Adjusting the mean nearest-neighbour distance of Sr2Bi2BrClO4 (Amm2) by varying the biaxial strain in the (001) plane

Target: a mean nearest-neighbour distance of 2.4679 Å for Sr2Bi2BrClO4 (Amm2), within 0.0010 Å, reached by adjusting the biaxial strain in the (001) plane. Method: PET-MAD-S 1.6, in UPET 0.3.1. We can perform runs at -2.25, -1.5, -0.75 and 0 %, but at no other settings.

Run 1 is made at -0.75 %. It gives 2.4750 Å.

Because stretching a crystal usually moves its atoms apart, a result that is too high tells us which side to search next. The protocol takes -1.5 % and obtains 2.4681 Å. That is within the tolerance, and no further run is needed.